We searched for the biaxial strain in the (0001) plane that brings the volume per atom of Al5CuIr (P-6m2) to 15.063 Å³ within 0.030 Å³, calculating each setting with PET-OMAD-S in UPET 0.3.1. The available runs are restricted to 0, +1.5, +3 and +4.5 %, and intermediate settings were not computed.

The search began at 0 %, where the value is 14.854 Å³. Given that stretching a crystal usually gives it more volume, a value that is too low points toward +3 %, and the run there gave 15.296 Å³.

A straight line through the last two runs reaches the target at about +1.4 %. The nearest available setting is +1.5 %, which gives 15.072 Å³. The target, 15.063 Å³, is thus reached within the tolerance after three runs, and the search ends.